The question was which of 11 crystals that contain sulfur had a minimum direct gap of 0.469 eV, within 0.100 eV. The minimum direct gap was calculated for one candidate at a time with optB86b-vdW in VASP 6.6.1. The formation energy of each candidate was already known from earlier calculations and is listed below.

| candidate | structure | formation energy (eV/atom) |
|---|---|---|
| Zn3PbTeSe2S | Pm | -0.5012 |
| GaInS2 | P-6m2 | -0.6601 |
| BeS | wurtzite | -1.2357 |
| WMoSe2S2 | P-6m2 | -0.7934 |
| Al4TeSeS2 | P3m1 | -0.7285 |
| MgZn3TeSe2S | Pm | -0.7430 |
| BeS | NiAs type | -0.7486 |
| Pb4TeSeS2 | Pm | -0.5396 |
| ZnS | wurtzite | -0.9058 |
| Mg5Se3S2 | I-4m2 | -1.3918 |
| Ga4Te2SeS | P3m1 | -0.4408 |

Among crystals that contain sulfur, earlier results had shown that a higher formation energy was mostly accompanied by a smaller minimum direct gap. I used this to choose the next candidate.

The first candidate was Al4TeSeS2, whose minimum direct gap came out as 1.132 eV. The value exceeded the target, and GaInS2, whose formation energy of -0.6601 eV/atom was higher, was calculated next. It gave 1.004 eV. Since the result was too high, the next candidate was chosen with a higher formation energy. This was Pb4TeSeS2 (-0.5396 eV/atom), which gave 0.500 eV. The search therefore ended with this crystal, which came within the tolerance of the target.